The band gap of crystals of four elements: finding a suitable crystal

The problem is to find which of 11 crystals of four elements has a band gap of 2.9 eV, within 0.1 eV. The band gap is calculated with LAK in VASP, for one candidate at a time. All structures entered the calculations in the form obtained from an earlier relaxation with PBEsol. The known values of the mean atomic mass for the candidates are given in the following table.

| candidate | structure | mean atomic mass (u) |
|---|---|---|
| LaYNb2O8 | C2 | 45.13 |
| HfSi2SnO8 | I-4m2 | 40.11 |
| MgZnAl4O8 | F-43m | 23.26 |
| SrZrAl2O6 | P4/mmm | 32.88 |
| Mg4TeSeS2 | P2/m | 45.99 |
| MgZnCd4O6 | Cm | 52.94 |
| Sc2TiBiO6 | R3 | 44.28 |
| LiMnPO4 | P-42c | 22.41 |
| TaPb2BiO6 | Fm-3m | 90.03 |
| Sr2InTlHg4 | R-3m | 162.10 |
| Cd2SiGeO6 | R3 | 42.15 |

For crystals of four elements, earlier results indicate that the band gap is mostly smaller where the mean atomic mass is higher. The choice of candidate is guided accordingly.

We begin with HfSi2SnO8, for which the calculation gives 4.0 eV. As the result is too high, we proceed to MgZnCd4O6, whose mean atomic mass of 52.94 u is higher. The calculation gives 0.9 eV. A linear estimate from the last two results places the target near a mean atomic mass of 44.66 u. The closest remaining candidate is Sc2TiBiO6, with 44.28 u. It yields 0.8 eV. The result for Sc2TiBiO6 has moved away from the target, contrary to the rule of thumb. Evidently the mean atomic mass is not all that determines the outcome. The search continues. As the result is too low, we proceed to Cd2SiGeO6, whose mean atomic mass of 42.15 u is lower. The calculation gives 2.9 eV. The value is within the tolerance of the target, and this crystal is the one sought.